Target: a transverse strain of 0.321 % for LaMnGe (P4/nmm), within 0.060 %. Setting varied: strain along [001] under uniaxial stress. Method: BEEF-vdW in VASP. The data set covers -2, -1, +1 and +2 % and no other settings.

The first run, at +2 %, gives -0.601 %. The last value was too low. It is known that a crystal that is stretched in one direction usually shrinks across it. The next run therefore uses -1 %, and the result is 0.302 %. The target is met within the tolerance. The search ends after two runs.